Suppose we need the minimum direct gap of Nb2O5 (Cmmm) to be 2.15 eV, to within 0.01 eV. At which strain along [100] under uniaxial stress does that happen? Calculations with PBE in VASP 6.6.1 can tell us. In this tutorial, the only settings we can run are -2.4, -1.2, 0, +1.2 and +2.4 %.

The first calculation, at -1.2 %, gives 2.28 eV. That is too high. With only one run, we do not yet know which way to go, so a second run is made at 0 %. It gives 2.24 eV. A straight line through the last two runs reaches the target at about +2.7 %. The nearest available setting is +2.4 %, which gives 2.15 eV. This result is close enough to the target of 2.15 eV, and the search stops here after three runs.